One at a time, candidates from 10 crystals that contain aluminium are calculated with PET-OMat-S in UPET until one shows a volume per atom of 23.915 Å³, within 0.600 Å³. The mean atomic mass of each candidate is already known and is listed below.

```
candidate     structure  mean atomic mass (u)
AlIn2N3            Imm2                  49.8
AlAgO2              R3m                  41.7
Al3BP2N2             Pm                  22.7
AlGa5Sb3As2P         Pm                  76.8
AlIn5Sb6           Immm                 111.0
Al3Ga2As5            C2                  59.5
Al4AuPd            Cccm                  68.6
YAlIn2N4           Cmmm                  50.2
AlInAsP              Cc                  61.9
ScAl2FeO6         P-3m1                  25.1
```

Previous results for crystals that contain aluminium show mean atomic mass and volume per atom rising mostly together, those with a higher mean atomic mass having a larger volume per atom. This guides the selection.

1. For AlInAsP, the first candidate, the calculated volume per atom is 24.761 Å³.
2. The value exceeds the target, so the search moves to a lower mean atomic mass, taking Al3Ga2As5 (59.5 u). Its result is 23.649 Å³.

After two runs, Al3Ga2As5 is found to meet the target, with 23.649 Å³.